## Which share of Si replaced by Ge gives FeSi (P2_13) the wanted volume per atom

Runs with MACE-MPA-0 in MACE determine at which share of Si replaced by Ge the volume per atom of FeSi (P2_13) equals 11.7 Å³, within 0.1 Å³. We can run calculations only at 0, 12.5, 50, 75 and 100 %.

A first run at 0 % returns 10.7 Å³. The opening run at the extreme setting falls short of the target. This leaves settings on one side only, and 12.5 % comes next, with a result of 11.0 Å³.

A straight line through the last two runs reaches the target at about 42 %. The nearest available setting is 50 %, which gives 11.7 Å³. The target of 11.7 Å³ is met within the tolerance, so no further run is needed.